Finding a crystal with a set elastic constant C44 among crystals that contain strontium

Candidates: 12 crystals that contain strontium. Wanted: an elastic constant C44 of 28 GPa, allowing 3 GPa. Each is calculated in turn with SevenNet-l3i5 in SevenNet 0.13.0.

Earlier calculations already give the formation energy of every candidate. Listed below.

| candidate | structure | formation energy (eV/atom) |
|---|---|---|
| SrHfI2 | P-3m1 | -0.55 |
| Sr2Si | antifluorite | -0.33 |
| Sr2Cd5Co5 | P-6m2 | 0.07 |
| Sr3ZrNb2O9 | P-3m1 | -2.89 |
| SrSc2HfGe2 | I4mm | -0.47 |
| Sr4Al3GaGe4 | P-6m2 | -0.49 |
| SrZrO3 | cubic perovskite | -3.19 |
| Sr2ZrTiO6 | P4/mmm | -3.15 |
| BaSrZr2O6 | Fm-3m | -3.21 |
| BaSr2O3 | P-3m1 | -2.63 |
| Sr2Cu2SeSF2 | P4mm | -2.07 |
| Ba2SrZr2Nb2O12 | R-3m | -2.98 |

Within crystals that contain strontium, earlier results suggest that a higher formation energy mostly means a lower elastic constant C44. Candidates picked with that in mind.

Run 1: Ba2SrZr2Nb2O12, with an elastic constant C44 of 108 GPa. Result above target. Next candidate Sr2Cd5Co5, whose formation energy of 0.07 eV/atom is higher. It gives 21 GPa. A straight line through the last two results puts the target at a formation energy of about -0.18 eV/atom. Nearest of those left is Sr2Si, at -0.33 eV/atom, and it gives 11 GPa. Against the rule of thumb, Sr2Si ends up further from the target. Evidently the formation energy alone does not decide it. Continuing the search. Result below target. Next candidate SrHfI2, whose formation energy of -0.55 eV/atom is lower. It gives 29 GPa. Match found: this is the crystal that was looked for. Search closed.